We have been determining, by calculation with PBE+D3(BJ) in GPAW 26.7.0, which strain along [0001] under uniaxial stress gives WMoS4 (P-6m2) a density of 6.439 g/cm³ to within 0.010 g/cm³. Our runs are restricted to 0, +1.2, +2.4 and +3.6 %, which means any answer must come from among these points.

The first run, at 0 %, gave 6.516 g/cm³.
The value obtained so far was too high, and since stretching a crystal usually lowers its density, the search moved to +1.2 %, which gave 6.444 g/cm³.
That is close enough to the target of 6.439 g/cm³, and no further runs were needed.